We asked at which pressure the lattice parameter a of TiSi (Pnma) reaches 6.4936 Å, to within 0.0050 Å, and answered this with PET-OMat-S calculations in UPET. Only the settings 0, 2, 4 and 6 GPa are accessible in these calculations.

A first run at 0 GPa gives 6.5636 Å.

Our value is too high. We know that pressure usually shortens the lattice parameters, so the next setting to try is 4 GPa, and it yields 6.4909 Å. That result lies within the tolerance, so the search stops after two runs.